Calculations with EAM, run in LAMMPS 22 Jul 2025, were set up to find the biaxial strain in the (0001) plane at which the volume per atom of FeCo4Ni (P3m1) reached 11.08 Å³, give or take 0.01 Å³. Only a fixed set of settings was available for the simulations: -0.5, 0, +0.5 and +1 %.

Starting at 0 %, the calculation returned 11.16 Å³.

With the current value too high, the search drew on a basic fact: stretching a crystal usually gives it more volume. Following it, the next run was made at -0.5 % and gave 11.08 Å³.

That settled it. The result lay within the tolerance, and two runs had been enough.